Which of 13 films with (0001) faces has a work function of 3.92 eV, within 0.05 eV? Candidates are calculated one after another with PBEsol, run in the unnamed code.

The candidates and their mean nearest-neighbour distance, taken from earlier calculations:

| candidate | crystal structure | film | mean nearest-neighbour distance (Å) |
|---|---|---|---|
| AgRu(0001) | – | 9 Å, Ag at the surface | 2.61 |
| Al4CoIr2(0001) | R-3m | 6.6 Å | 2.47 |
| Na3Bi(0001) | P6_3/mmc | 11.2 Å | 3.25 |
| Hf5In4Sn6(0001) | – | 13 Å, In at the surface | 2.94 |
| Cu3Sn(0001) | P6_3/mmc | 8.5 Å | 2.60 |
| LiAg3(0001) | P6_3/mmc | 11.7 Å | 2.79 |
| TaGe2(0001) | P6_222 | 4.5 Å | 2.63 |
| Ti2O3(0001) | R-3c | 9.3 Å | 1.93 |
| Cu(0001) | – | 8 Å, Cu at the surface | 2.50 |
| InNi3(0001) | P6_3/mmc | 8.3 Å | 2.50 |
| TiNiO3(0001) | R-3 | 13.6 Å | 1.88 |
| Pt2Sn3(0001) | P6_3/mmc | 6.5 Å | 2.70 |
| Ba3Tl2Mo15Te15(0001) | – | 11 Å, Tl at the surface | 2.79 |

Earlier results for films with (0001) faces show that those with a larger mean nearest-neighbour distance mostly have a smaller work function. This was used to guide the choice. A first calculation, for InNi3(0001), gives 4.83 eV. To bring the result down, Hf5In4Sn6(0001) is calculated next, with a larger mean nearest-neighbour distance of 2.94 Å. It gives 3.90 eV. With this, a crystal matching the target of 3.92 eV is identified. The search ends here.